The question here is at which biaxial strain in the (0001) plane the in-plane stress of ScGaO3 (R32) reaches 7.820 GPa, within 0.900 GPa, and we answer it with PBE calculations in VASP. Because runs can only be done at -2.4, -1.2, +1.2 and +2.4 %, the question has to be settled at one of these settings.

Starting from +1.2 %, the result is 4.199 GPa. Our current value is too low. Physics points the way here: more stretching needs more tensile stress. Following that, we moved to +2.4 % and obtained 8.141 GPa.

With that, the result sits within the tolerance of the target, and the search closes after two runs. Between the runs, the value of 7.820 GPa would be hit exactly at around +2.30 %.